At which pressure does the volume per atom of CuAg2Sn (P3m1) come to 16.7 Å³, within 0.1 Å³? The search answers this with PBEsol calculations in VASP. Calculations are available only at 0, 5, 10 and 20 GPa.

A first calculation at 0 GPa yields 17.5 Å³. A result that is too high calls for a change of setting. The change is chosen because pressure lowers the volume per atom. 5 GPa is taken next. It yields 16.7 Å³. The result matches the target of 16.7 Å³ within the tolerance. No further run is needed.